Calculations with PET-MAD-S 1.6 in UPET 0.3.1 are used to find the biaxial strain in the (001) plane at which BP (zinc blende) has a density of 2.89 g/cm³, to within 0.01 g/cm³. No settings other than 0, +0.8, +1.6 and +2.4 % were considered in the runs.

The first calculation, at 0 %, results in 2.96 g/cm³. So far the value is too high. +1.6 % is tried next, since stretching a crystal usually lowers its density. It gives 2.90 g/cm³. This is within the tolerance, and the search is ended.